At what biaxial strain in the (11-20) plane does Al2AsP (R3m) reach a band gap of 1.48 eV, within 0.04 eV? I addressed this with a series of r2SCAN calculations in GPAW 26.7.0. Calculations can be carried out only at the following settings: -3.6, -2.4, -1.2 and 0 %.

The first run, at 0 %, gave 1.74 eV.

Starting from an extreme setting gave a value that was too high. With every remaining setting on one side, -2.4 % was tried next, and the result was 1.41 eV.

The target lies between the results at -2.4 % and 0 %, so I next ran at -1.2 %, between the two, and obtained 1.61 eV.

Neither -2.4 % nor -1.2 % brought the result within the tolerance, although these adjacent settings bracket the target of 1.48 eV. The best of the two is -2.4 %, at 1.41 eV. By linear interpolation, the target would be met at approximately -2.0 %.